Runs with rVV10 in VASP were carried out on GeBi2Te4 (R-3m) to find the strain along [1-100] under uniaxial stress that gives a mean nearest-neighbour distance of 3.0977 Å, within 0.0020 Å. The choice of setting is confined to -3.6, -2.4, -1.2 and 0 %, as runs cannot be performed anywhere else.

A first run was made at −3.6 %, giving 3.0655 Å. With the value so far being too low, the search is moved towards −2.4 %, because stretching a crystal usually moves its atoms apart. This run gives 3.0755 Å. Drawing a straight line through the last two results gives about +0.3 % for the target. At 0 %, the nearest setting available, 3.0973 Å was found. As the target is reached within the tolerance, the search is stopped. Three runs were made in all.